Choosing the biaxial strain in the (11-20) plane to tune the volume per atom of ZrSi4GeN8 (R3m)

Question: which biaxial strain in the (11-20) plane gives ZrSi4GeN8 (R3m) a volume per atom of 9.94 Å³, to within 0.02 Å³? Runs with tblite at the GFN1-xTB level settle it. We can run at -1, 0, +1 and +2 % and at no other setting.

Starting at 0 %, we obtain 9.67 Å³.

The value so far is too low. Since stretching a crystal usually gives it more volume, the next setting is +1 %, which gives 9.81 Å³.

A straight line through the last two runs reaches the target near +1.9 %. The nearest available setting, +2 %, gives 9.95 Å³.

After three runs, +2 % gives 9.95 Å³, which meets the target.

All runs, in the order made:

```
strain (%)  volume per atom (Å³)
0                           9.67
1                           9.81
2                           9.95
```